### Solution: picking one of the crystals that contain aluminium with a set transverse speed of sound

From 14 crystals that contain aluminium, find one with a transverse speed of sound of 2.599 km/s, to within 0.100 km/s. Candidates are calculated singly with PET-OMat-S in UPET. For all candidates, the mean atomic mass is given below:

```
candidate	structure	mean atomic mass (u)
Hf8AlGe3	P422	139.4
LuAlNiRe	F-43m	111.7
Sc2Al2InN5	C2/m	32.9
ScAl2GaInN5	Cm	35.3
NbAlNiCu	P4mm	60.5
AlGa2Sb2P	P3m1	73.5
AlCo5Si4	P4/mmm	43.4
NbAlC2	P4/mmm	36.0
Al2Ga3As2P3	R3m	50.6
La2AlFeO6	P4/mmm	45.7
Al6As5P	Pm	47.3
Sc2AlN3	C2/c	26.5
AlB2PN2	P3m1	17.9
AlFe5Si4	P4/mmm	41.9
```

Earlier results for crystals that contain aluminium show that those with a higher mean atomic mass mostly have a lower transverse speed of sound. This guides the choice of the next candidate.

Candidate one, LuAlNiRe, has a transverse speed of sound of 1.875 km/s.

Too low. Next is AlGa2Sb2P, chosen for its lower mean atomic mass of 73.5 u, and it gives 2.647 km/s.

Here the crystal meets the target of 2.599 km/s, and no further candidates need checking.